### Matching a target Young's modulus within crystals that contain selenium

Using PET-MAD-S 1.6 in UPET, I calculate the Young's modulus of one candidate at a time, looking among 10 crystals that contain selenium for a value of 35.3 GPa within 1.0 GPa.

For each candidate, the volume per atom is already known from earlier calculations:

```
candidate,structure,volume per atom (Å³)
Cd2Cu4Si2Te3Se5,Cm,24.9
Mg6TeSeS4,P3m1,24.9
Hf3SnTeSe2S5,Cm,24.9
BaTiAg2Se4,I222,27.2
Zn5SeS4,R3m,20.2
ZnCdHgSe3,P3m1,27.0
GeBi2Te2Se2,R3m,28.9
GaAgTeSe,P3m1,28.3
Hg4Te3Se,P-4m2,34.1
Cu3SeS2,P3m1,18.1
```

Guide for the choice: in earlier results for crystals that contain selenium, crystals with a larger volume per atom have mostly had a lower Young's modulus.

The first candidate is GaAgTeSe, and its Young's modulus comes out as 30.9 GPa.

The result is below the target. Next is BaTiAg2Se4, whose volume per atom is smaller at 27.2 Å³. It gives 35.0 GPa.

That puts it within the tolerance of the target, so this is the crystal sought, found after two runs.